# What pressure gives AlN (wurtzite) the width of the top valence band we want?

At which pressure does the width of the top valence band of AlN (wurtzite) reach 2.52 eV, give or take 0.01 eV? Calculations with PBE in the unnamed code can answer that. The possible settings are -2, -1, 0, 0.9, 2.1, 4.5, 9, 15, 22.5 and 30 GPa. Runs at other values are not an option.

The first run, at 0 GPa, gives 2.34 eV. That is too low, and a single run does not show which way to go, so the next run is at -1 GPa. It gives 2.33 eV. A linear estimate from the last two runs points to about 18.00 GPa. The nearest setting we can use is 15 GPa, and it gives 2.48 eV. On a straight line through the last two points, the target sits at about 19.27 GPa. The closest setting available is 22.5 GPa, with a result of 2.55 eV. The target of 2.52 eV turns out to lie in a gap between two neighbouring settings, 15 GPa and 22.5 GPa. Neither result is within the tolerance, so no setting qualifies. The closer one is 22.5 GPa, with 2.55 eV, and a straight-line estimate between them places the target at about 19.29 GPa.

Here is the full list of runs, set out in the order in which they were made.

| pressure (GPa) | top valence band width (eV) |
|---|---|
| 0 | 2.34 |
| -1 | 2.33 |
| 15 | 2.48 |
| 22.5 | 2.55 |